Runs with MACE-MPA-0 in MACE determine at which strain along [010] under uniaxial stress the transverse strain of Al2AsP (Pmn2_1) comes to -0.342 %, within 0.070 %. Runs are possible only at the following settings: -2.4, -1.2, +1.2 and +2.4 %.

At -2.4 % the result is 0.735 %. So far the result is too high, and because a crystal that is stretched in one direction usually shrinks across it, the search moves to +1.2 %: -0.365 %. This is within the tolerance. The search is complete after two runs. Interpolation between the runs puts exactly -0.342 % at about +1.12 %.